At what share of Ga replaced by Al does the volume per atom of GaN (P4_2/mnm) come to 12.17 Å³, within 0.05 Å³? Calculations with MACE-MPA-0 in MACE 0.3.16 provide the answer. I could run the calculations only at the following settings: 0, 25, 50, 75 and 100 %.

The first run, at 50 %, gave 11.65 Å³. As the result was below the target and its direction of change was not yet known, I tried 75 % next and obtained 11.37 Å³. According to a linear estimate, the target lies at about 4 %. The run at 0 %, as close to this as the settings allow, gave 12.14 Å³. This falls within the tolerance, and the search was complete.

The runs described above are listed below in the order in which I carried them out.

```
share replaced (%)  volume per atom (Å³)
50                                 11.65
75                                 11.37
0                                  12.14
```